**Setting thickness of a film with (0001) faces so that MgSiO3 (R-3) has the wanted electron affinity**

We look for the thickness of a film with (0001) faces that brings the electron affinity of MgSiO3 (R-3) to 0.897 eV, within 0.007 eV, calculating each setting with HSE06@PBE in GPAW 26.7.0. Before these calculations, the structures were relaxed with PBE. The settings available for the runs are 4.6, 9.1, 13.7 and 18.3 Å, and no others.

The search opens with a run at 9.1 Å, which gives 0.925 eV. That is too high. One run does not show which way to go, so a second run follows at 13.7 Å. It gives 0.911 eV. The step helped but was too small. A run further along, at 18.3 Å, gives 0.894 eV. This meets the target of 0.897 eV within the tolerance. The search is complete.